The question considered is which of 12 films with (10-10) faces reaches an ionisation energy of 5.457 eV, with a tolerance of 0.050 eV. The ionisation energy is computed candidate by candidate, with PBEsol in Quantum ESPRESSO 7.5.

Each candidate's band gap has already been calculated. The values are given in the table below.

```
candidate          crystal structure                     film  band gap (eV)
AlN(10-10)                  wurtzite                   13.5 Å           2.72
GaAs(10-10)                 wurtzite                   10.4 Å           0.95
ScAl3In2N6(10-10)               P31m                    9.8 Å           1.64
CdTe(10-10)                        –  12 Å, Te at the surface           1.22
Al2GaInO6(10-10)               P-3m1                    8.2 Å           1.71
LiYSi(10-10)                   P-62m                    6.0 Å           0.30
ZnSe(10-10)                 wurtzite                    6.9 Å           1.84
Zr2HfS6(10-10)                 P-3m1                    8.1 Å           0.78
CdPb2SeS2(10-10)               P-3m1                   14.2 Å           0.78
NaLaTe2(10-10)                  R-3m                    7.9 Å           1.56
RhAgO2(10-10)               P6_3/mmc                    5.3 Å           0.20
Zn2SeS(10-10)                 P6_3mc                   10.1 Å           1.59
```

Earlier results for films with (10-10) faces show that those with a larger band gap mostly have a higher ionisation energy. This guides the choice of the next candidate. The search starts with ZnSe(10-10), which gives 5.677 eV. To bring the result down, a crystal with a smaller band gap is chosen, namely ScAl3In2N6(10-10) at 1.64 eV, and it yields 5.484 eV. With this result the target of 5.457 eV is met within the tolerance, and this crystal is therefore the answer.